Task: set the share of In replaced by Ga so that the lattice parameter c of In2O3 (R-3c) is 13.46 Å, within 0.05 Å. Method: PBEsol. Program: ABINIT. Only the settings 0, 25, 50, 75 and 100 % can be computed.

At 25 %, the first run gives 14.22 Å.
Too high. With one run, the way to go is unclear. The second run, at 75 %, gives 13.69 Å.
The last two runs define a straight line. It meets the target near 97 %. The closest setting is 100 %, which gives 13.44 Å.
This is within the tolerance. The search ends.

Each run described above appears in the table, in the order in which it was made.

```
share replaced (%)	c (Å)
25	14.22
75	13.69
100	13.44
```